Which of the crystals that contain selenium has the wanted shear modulus

Which of 10 crystals that contain selenium has a shear modulus of 11.9 GPa, to within 0.3 GPa? I answer it with PET-OMat-S+D3(BJ) in UPET 0.3.1, one candidate after another. Here is the volume per atom for each candidate, as known from earlier calculations.

| candidate | structure | volume per atom (Å³) |
|---|---|---|
| Al2In2Se3S | P3m1 | 25.7 |
| Al4SeC2S | I-4 | 15.7 |
| GaIn3Se3S | Cm | 27.3 |
| Ge2Sn2SeS7 | P3m1 | 21.6 |
| BiSbSe3 | Cm | 27.4 |
| Cd2TeSe | R3m | 31.6 |
| Zn5Te3Se2 | I-4m2 | 25.9 |
| ZnCd2Te2Se | P3m1 | 30.4 |
| Mg2In2Te2Se3 | P-3m1 | 27.7 |
| Sb4As4Te6Se5S | P-1 | 26.7 |

Earlier results for crystals that contain selenium show that those with a larger volume per atom mostly have a lower shear modulus, and I use that to guide the choice. I start with Al2In2Se3S, which gives 17.5 GPa. Too high, so I move to a larger volume per atom. GaIn3Se3S has 27.3 Å³ and comes out at 16.9 GPa. That is too high, so I take a crystal with a larger volume per atom next: Mg2In2Te2Se3, whose volume per atom is 27.7 Å³. It gives 18.2 GPa. The result for Mg2In2Te2Se3 moves away from the target, against the rule of thumb, so the volume per atom is not all that counts. Since the result lies above the target, I pick ZnCd2Te2Se, whose volume per atom is larger at 30.4 Å³. It gives 15.1 GPa. The value is too high. Next is Cd2TeSe, with a larger volume per atom of 31.6 Å³, and it gives 11.7 GPa. This meets the target 11.9 GPa within the tolerance, and the search ends with this crystal.